We want to find, among 16 crystals that contain niobium, one whose shear modulus is 115.46 GPa to within 5.00 GPa. Each candidate is calculated in turn with MACE-MPA-0 in MACE.

Below is the volume per atom of every candidate as obtained in earlier calculations.

```
candidate,structure,volume per atom (Å³)
Nb2CuRu,P4/mmm,15.744
HfTa4NbC2N4,P3m1,11.214
TaNb2C3,P-3m1,11.354
Ta2NbSi6,C222,14.521
Nb3Pt,Pm-3n,17.518
Ta2Nb4C3N3,Pm,11.305
Nb3Si4Ge2C5,Cm,12.683
TaNb7C4N4,C2,11.305
BaSrTiNbO6,F-43m,13.377
TaNbMo6,P4/mmm,16.308
TiNbCo8W2,R3m,12.353
SrNb3C6,R3m,12.729
TaNbAsP,P3m1,16.337
Nb3V2N5,Cm,10.191
TiTaNb2C4,P2/m,11.048
Hf3NbO8,C2/m,12.657
```

Since earlier results for crystals that contain niobium show that those with a larger volume per atom mostly have a lower shear modulus, we let the volume per atom guide which candidate comes next. For TaNbMo6, the first candidate, the calculation yields 101.88 GPa. Because the result is too low, we choose Nb2CuRu next, whose volume per atom of 15.744 Å³ is smaller. Its value is 48.98 GPa. The result for Nb2CuRu moved away from the target, against the rule of thumb, so the volume per atom is clearly not all that counts. The search continues. Because the result is too low, we choose Hf3NbO8 next, whose volume per atom of 12.657 Å³ is smaller. Its value is 84.30 GPa. Below target. The next choice is TiTaNb2C4, with a smaller volume per atom of 11.048 Å³. Its result is 200.29 GPa. A straight line through the last two results puts the target at a volume per atom of about 12.225 Å³. Of the remaining candidates, TiNbCo8W2 comes nearest with 12.353 Å³, and it gives 88.57 GPa. Below target. A candidate with a smaller volume per atom is taken: Ta2Nb4C3N3, volume per atom = 11.305 Å³, giving 115.32 GPa. With this result the search is complete, as this crystal is the one we set out to find.